Calculations with PBEsol in GPAW determine the biaxial strain in the (100) plane at which the strain normal to the plane of CaBr2 (Pnnm) comes to -1.473 %, within 0.300 %. Settings other than -2.4, -1.2, +1.2 and +2.4 % are not available.

At +2.4 %, the first result is -2.873 %. With the value too low and given that a crystal that is stretched in a plane usually gets thinner across it, the next run uses -1.2 %. It gives 1.380 %. The last two runs, joined by a straight line, reach the target at about +1.2 %. The run at +1.2 %, the nearest setting, yields -1.419 %. This meets the target within the tolerance, and no further runs are needed.